Calculations with PET-OMat-S, run in UPET 0.3.1, were used to find the biaxial strain in the (001) plane that brings the mean nearest-neighbour distance of Si2N2O (Cmc2_1) to 1.6725 Å, allowing a deviation of 0.0005 Å. Calculations for this entry are available only at -3, -2, -1 and 0 %.

Starting at 0 %, the calculation gives 1.6770 Å.

So far the result is too high. It is known that stretching a crystal usually moves its atoms apart, so -2 % is the natural next step, and it gives 1.6691 Å.

Taking a straight line through the previous two runs, the target falls at about -1.1 %, and the closest setting that can be used, -1 %, produces 1.6728 Å.

This meets the target of 1.6725 Å within the tolerance, and the search is complete.

The following table gathers all of these runs in the order in which they were carried out.

| strain (%) | mean nearest-neighbour distance (Å) |
|---|---|
| 0 | 1.6770 |
| -2 | 1.6691 |
| -1 | 1.6728 |